We wish to identify which of 14 crystals that contain silicon comes within 0.300 g/cm³ of a density of 9.032 g/cm³. Each candidate is calculated separately in UPET 0.3.1 with PET-OMat-S.

Before we begin, we collect the known values of mean atomic mass for all candidates in a table.

| candidate | structure | mean atomic mass (u) |
|---|---|---|
| Cr6InSi | Pm-3 | 57 |
| Li2TiSiO5 | P4/nmm | 19 |
| ZrHfCo4Si4 | P4/mmm | 62 |
| Si2Ge | I-4m2 | 43 |
| TiNbW2Si4 | Pmm2 | 78 |
| Si5Ge3Sn3C5 | R3m | 48 |
| Pt2Ir2Si3Ge | Pm | 116 |
| Si6GeC5 | P31m | 25 |
| CoPt3Si4 | Cmc2_1 | 95 |
| CoPd3Si8 | Cmmm | 50 |
| Zr4Ti2NbMoSi8 | Cm | 55 |
| VW3Si6Ge2 | Cm | 76 |
| NiPt3Si4 | Pm | 95 |
| Si3Ge2C | Pm | 40 |

Earlier results for crystals that contain silicon show that those with a higher mean atomic mass mostly have a higher density. We use this trend to guide our choice.

We begin with CoPt3Si4. Its density comes out as 10.875 g/cm³. The result exceeds the target. Following the rule of thumb, we move to a lower mean atomic mass and calculate VW3Si6Ge2, whose mean atomic mass is 76 u. The result is 9.098 g/cm³. This is the crystal we were looking for, and the search ends here after two runs.